# Tuning the lattice parameter b of KYSn2O6 (Amm2) by varying the pressure

The aim was a lattice parameter b of 5.6254 Å for KYSn2O6 (Amm2), within 0.0040 Å, by varying the pressure. Calculations used PBEsol in GPAW. Only 0, 2.5, 5 and 7.5 GPa are available as settings for the runs.

The first run, at 5 GPa, gives 5.5944 Å. The current result is too low. Because pressure usually shortens the lattice parameters, the search moved to 2.5 GPa, which gave 5.6227 Å. The search stops here, since the result matches 5.6254 Å within the tolerance.